We used Quantum ESPRESSO with PBE to work out which pressure gave Ga3Pt5 (Cmmm) a lattice parameter c of 3.94 Å, allowing 0.01 Å either way. Only the settings 0, 5, 10 and 15 GPa are admissible for the calculations.

To begin with we ran at 0 GPa, and the result was 4.00 Å. Since pressure usually shortens the lattice parameters, and our value was too high, we went to 5 GPa next. It came out at 3.97 Å. The linear estimate from the last two runs put the target at about 10.0 GPa, so we went to 10 GPa, the nearest available setting. That gave 3.94 Å. So we had hit the target within the tolerance and stopped.